**Searching over the share of Cd replaced by Mg for a wanted transverse speed of sound of CdS (zinc blende)**

We vary the share of Cd replaced by Mg for CdS (zinc blende). The goal is a transverse speed of sound of 1.86 km/s, within 0.01 km/s. The calculations use PBEsol+D3(BJ) in SIESTA 5.4.2. Settings in between cannot be run. The allowed settings are 0, 25, 50, 75 and 100 %.

The first setting tried is 75 %. It yields 2.36 km/s. This value is too high. One run does not show which way to go. So we make a second run at 50 %. It gives 2.13 km/s.

Draw a straight line through the last two results. It meets the target near 21 %. The closest setting we can use is 25 %, which gives 1.86 km/s. The result agrees with 1.86 km/s within the tolerance. The search ends after three runs.